### The share of Ge replaced by C required for a given shear modulus of SiGe (zinc blende)

The aim is to establish the share of Ge replaced by C for which the shear modulus of SiGe (zinc blende) lies within 8.00 GPa of 85.22 GPa. To this end, runs at several settings were made with PBEsol in VASP 6.6.1. It should be understood that results can be obtained solely at 0, 25, 75 and 100 %.

At 25 %, the starting point, the result is 65.25 GPa. The value falls short of the target. One run alone does not indicate the direction of change, so a further run follows at 100 %, giving 187.16 GPa. The target lies between the results at 25 % and 100 %, so the next run is at 75 %, between the two. It gives 106.42 GPa. For the neighbouring settings 25 % and 75 %, the results lie on either side of the target of 85.22 GPa. Neither is close enough to it. A linear estimate puts the target at about 49 %, and the closest of the available settings is 25 %, which gives 65.25 GPa.